Finding the share of Sn replaced by Pb at which MnCoSn2 (Heusler) reaches a target lattice parameter a

At what share of Sn replaced by Pb does MnCoSn2 (Heusler) reach a lattice parameter a of 6.314 Å, within 0.007 Å? Calculations with PBEsol in VASP can answer that, as follows. The set of settings is fixed at 0, 6.25, 12.5 and 25 %, and runs outside that set are not possible.

I started at 12.5 %, which gives 6.384 Å.

That is too high, and from one run alone it is not clear which way to go, so a second run is made at 25 %. It gives 6.449 Å.

The last step went the wrong way, so the next run is at 6.25 %, on the other side. It gives 6.337 Å.

A straight line through the last two runs reaches the target at about 2.4 %. The nearest available setting is 0 %, which gives 6.310 Å.

That is within tolerance of the target, so the search stops here.